### Selection of a crystal with a target minimum direct gap from crystals of three elements

Which of 9 crystals of three elements has a minimum direct gap of 2.062 eV, within 0.100 eV? The candidates are calculated one by one with optB86b-vdW in VASP. The crystal structures used here had previously been relaxed with LDA. For all candidates, the mean atomic mass is available beforehand. The values are as follows.

| candidate | structure | mean atomic mass (u) |
|---|---|---|
| ZrTi3O8 | C2/m | 30.23 |
| Os4Si3Ge | R3 | 114.73 |
| LiNbO3 | R3c | 29.57 |
| Cd2HgF6 | Immm | 59.93 |
| ZrSi5N8 | I-4 | 24.55 |
| CaBe2As2 | P-3m1 | 41.59 |
| Cd2HgCl6 | Immm | 70.90 |
| Si14GeSn | P-42m | 36.53 |
| Ru4Si3Ge | R3 | 70.15 |

In earlier results for crystals of three elements, the mean atomic mass and the minimum direct gap mostly move in opposite directions: a higher mean atomic mass goes with a smaller minimum direct gap. This is used to select candidates.

1. A first calculation for Cd2HgCl6 yields 1.777 eV.
2. With the value too low, Cd2HgF6 is chosen next for its lower mean atomic mass of 59.93 u. Its result is 2.010 eV.

This identifies the crystal sought, after two runs.